Our target is a band gap of 0.341 eV for Sc5InN6 (P2/m), within 0.004 eV, and the setting to vary is the biaxial strain in the (001) plane. Each run is a PBEsol calculation in VASP. The calculations can only be run at a fixed set of settings, however: 0, +0.8, +1.6 and +2.4 %.

Starting at 0 %, we obtain 0.428 eV.

The search began at an extreme setting, and the result came out too high. That leaves settings on one side only. Trying +1.6 % next gives 0.375 eV.

If the last two results are joined by a straight line, the target lies at about +2.63 %. The nearest setting available, +2.4 %, gives 0.342 eV.

That is within the tolerance, so the search stops here.

Below, the runs are listed one by one, in the same order as they were performed.

```json
[
  {"strain (%)": 0, "band gap (eV)": 0.428},
  {"strain (%)": 1.6, "band gap (eV)": 0.375},
  {"strain (%)": 2.4, "band gap (eV)": 0.342}
]
```